## Finding the share of As replaced by Sb that gives AlAs (zinc blende) a chosen density

We look for the share of As replaced by Sb that brings the density of AlAs (zinc blende) to 3.982 g/cm³, with a tolerance of 0.030 g/cm³, using PBEsol calculations in VASP. Calculations can only be run at the following settings: 0, 25, 50, 75 and 100 %.

We start at 0 %, which gives 3.692 g/cm³. At the extreme setting the value is too low. With no setting further out to try, the search has to continue on the opposite side, and 50 % is the next candidate. Its result is 4.002 g/cm³. This is within the tolerance, so the search stops here.